### Search for a target effective electron mass among crystals of three elements

The question was which of 14 crystals of three elements had an effective electron mass of 0.14 mₑ, within 0.02 mₑ. I calculated the effective electron mass for one candidate at a time with LDA in FLEUR MaX-R8.1. The structures were not relaxed in these runs, as that had already been done with r2SCAN. For each candidate, the band gap from earlier calculations is shown in the table.

```
candidate                  band gap (eV)
ZrSnO3 (P4mm)                      1.305
YGaN2 (P3m1)                       0.887
ZrHf3O8 (Pm-3m)                    3.259
SrAg2Te2 (P-3m1)                   0.629
CaHfO3 (cubic perovskite)          3.578
Al2AsN (Cm)                        1.355
LaAlO3 (R-3c)                      3.782
Hf3SnO8 (Pm-3m)                    0.300
ScInN2 (Pmn2_1)                    1.513
AlGa5N6 (R3)                       2.280
LiCuCl2 (R-3m)                     1.770
BaTiO3 (cubic perovskite)          1.730
YIn2N3 (C2/c)                      0.889
HfCdN2 (I4_1/amd)                  0.569
```

In earlier results for crystals of three elements, the effective electron mass was mostly larger when the band gap was larger, which I used to pick the next candidate. The search began with CaHfO3, for which I got 0.48 mₑ. The result was above the target, so the next candidate needed a smaller band gap. I chose LiCuCl2 (1.770 eV), which gave 0.37 mₑ. That was too high, so I took a crystal with a smaller band gap next: SrAg2Te2, with a band gap of 0.629 eV. It gave 0.08 mₑ. A straight line through the last two results put the target at a band gap of about 0.865 eV. Of the crystals left, YGaN2 came nearest (0.887 eV), and it gave 0.14 mₑ. Since that was close enough to 0.14 mₑ, this crystal was the one sought.